For LaScTa2O8 (Cm), the aim was to find the strain along [100] under uniaxial stress at which the transverse strain came to −0.175 %, to within 0.040 %. This was done by calculations with MACE-MPA-0, using MACE 0.3.16. Only the settings -2, -1, +1 and +2 % were open to calculation.

The first run, at −2 %, gave 0.384 %. The value obtained so far was too high. Since a crystal that is stretched in one direction usually shrinks across it, the next run used −1 %, which gave 0.184 %.

A straight line through the last two runs reached the target at about +0.8 %. The nearest available setting was +1 %, which gave −0.177 %. This lay within the tolerance of the target, and the search ended there after three runs.